This section shows how the strain along [001] under uniaxial stress needed for a volume per atom of 21.02 Å³ in Cu3Au5Sn8 (P2/m) can be found by calculation. We accept a deviation of 0.02 Å³ and use PBEsol in VASP 6.6.1. In the present case, a calculation can be run at -1, 0, +1 and +2 % only.

At 0 %, the calculated value is 20.89 Å³. Our result is too low, and we use what is known to decide the next step. As stretching a crystal usually gives it more volume, the appropriate setting is +1 %. With it we obtain 20.97 Å³. If we draw a straight line through the last two runs, it meets the target at roughly +1.6 %. We therefore take the nearest available setting, +2 %, and obtain 21.06 Å³. At this stage we have tried the neighbouring settings +1 % and +2 %. The target of 21.02 Å³ lies between their results, but neither falls within the tolerance, so the search stops here. The nearest result belongs to +2 % and equals 21.06 Å³. A linear estimate places the target at roughly +1.6 %.